**Setting the biaxial strain in the (0001) plane to reach a wanted electronic permittivity for KNbO3 (R3m)**

Let us find the biaxial strain in the (0001) plane at which KNbO3 (R3m) reaches an electronic permittivity of 5.65, to within 0.01. We try settings one at a time, calculating each with the unnamed code at the PBEsol level. Only the settings -2, -1, 0, +1 and +2 % are open to us, so we work with these.

As a starting point we take 0 %, which gives 5.52. The result falls short, and we do not yet know which way to move. Trying -1 % gives 5.60. The last two runs define a straight line that meets the target at around -1.6 %. At -2 %, the closest setting, we get 5.67. No setting meets the target. The neighbouring settings -2 % and -1 % give results on either side of 5.65, yet both miss the tolerance. Of the two, -2 % comes closest with 5.67. Drawing a straight line between them, we would expect the target at about -1.7 %.